At which strain along a shortest lattice vector under uniaxial stress does the band gap of GeSnSe2S2 (single layer) reach 0.18 eV, to within 0.01 eV? We answer this with WC calculations in GPAW. Only the settings -1, 0, +1 and +2 % are available for runs.

Starting at 0 %, we get 0.21 eV. Too high so far, and with one point the direction is unknown. The run at +1 % gives 0.24 eV. A straight line through the two latest results hits the target at about -1.0 %. The closest setting is -1 %, with a result of 0.18 eV. The result lies within the tolerance, and the search is done after three runs.